Among 8 crystals of space group P6_3/mmc, one with a band gap of 3.8 eV, within 0.1 eV, is to be found. Candidates are calculated one by one with HSE06+D3(BJ) in VASP. The structures were not relaxed with the same method: that step was done earlier with PBE.

We already know the mean atomic mass of all candidates:

```
candidate  mean atomic mass (u)
LiAgF2                    38.20
GaInS3                    56.14
AlInS3                    47.60
Na2MgPb                   69.37
Li3Bi                     57.45
GaCuO2                    41.32
AlInO3                    37.96
AlInTe3                  104.92
```

For crystals of space group P6_3/mmc, earlier results suggest that the band gap tends to be smaller when the mean atomic mass is higher. We let this guide the search.

Our first choice is Na2MgPb, which gives 0.0 eV.

The value falls short, which points to a crystal with a lower mean atomic mass. For AlInO3 (mean atomic mass 37.96 u) the calculation yields 3.8 eV.

This crystal meets the requirement, and we stop here after two runs.